## Searching among crystals of four elements for a wanted formation energy

Among 12 crystals of four elements, one with a formation energy of -0.99 eV/atom is wanted. Results within 0.07 eV/atom count as a match. The formation energy comes from PBEsol calculations in the unnamed code, done for one candidate after another.

The next table shows one value per candidate. It is the volume per atom, taken from earlier calculations.

| candidate | structure | volume per atom (Å³) |
|---|---|---|
| SrAl2SnO6 | I-42m | 10.30 |
| Sc2GeTe2Se2 | C2 | 25.53 |
| Li2ZrWO6 | P4/m | 11.58 |
| KLaCrO3 | Imm2 | 14.43 |
| CsY2CuS4 | Cmcm | 23.32 |
| Ti3Nb2Cr3N8 | Pm | 9.28 |
| MgZr2As3Cl | P4/mmm | 21.55 |
| KNa2SbS4 | I-42m | 24.33 |
| MgGaInS4 | R3m | 21.39 |
| Zr2TaCo2Si3 | Cmc2_1 | 14.55 |
| Mg2TiSiO6 | R3 | 9.49 |
| BaHfSn2O7 | Imma | 13.27 |

We use a trend to guide the search. For crystals of four elements, earlier results link a larger volume per atom to a higher formation energy in most cases. For the first run, I chose Ti3Nb2Cr3N8. Its calculated formation energy is -1.20 eV/atom. This is too low. The next choice is SrAl2SnO6, which has a larger volume per atom of 10.30 Å³. Its result is -2.54 eV/atom. The result for SrAl2SnO6 moved away from the target, against the rule of thumb. So the volume per atom is not all that counts. The search continues. Since the value is too low, the search moves to a larger volume per atom. The next candidate is MgZr2As3Cl, with 21.55 Å³. It gives -0.96 eV/atom. The result lies within the tolerance. This crystal is the answer, found after three runs.